## A hunt through elemental crystals for a given maximum instantaneous d-shell moment

We look among 11 elemental crystals for a maximum instantaneous d-shell moment of 1.57 μB, within 0.05 μB. The maximum instantaneous d-shell moment is computed for a single candidate at a time, using PBEsol+DMFT in w2dynamics 1.1.5 on the bands of Quantum ESPRESSO 7.5. The atom positions and cell shapes come from an earlier relaxation with PBEsol. The calculations assume a paramagnet at 600 K. The maximum lasting d-shell moment of every candidate is already known from earlier calculations. Here they are.

```
candidate,max. lasting moment of a d shell (μB)
Fe (hcp),0.3
Mo (fcc),0.1
Ni (R-3m),0.3
Mn (bcc),1.0
Ni (fcc),0.3
Co (fcc),0.6
Fe (fcc),0.6
Co (hcp),0.6
Ni (hcp),0.3
Fe (bcc),1.6
Pd (hcp),0.1
```

Earlier results give a useful hint, at least for elemental crystals. The maximum lasting d-shell moments and maximum instantaneous d-shell moments mostly move together. So a candidate with a larger maximum lasting d-shell moment likely has a larger maximum instantaneous d-shell moment. Pd comes first. It gives 0.73 μB. That falls short. Next is Mn, whose maximum lasting d-shell moment is larger at 1.0 μB. The calculation yields 2.20 μB. Too high. Co (fcc) has a smaller maximum lasting d-shell moment, namely 0.6 μB, so it comes next. It gives 1.57 μB. So the search has found its crystal. It took three runs.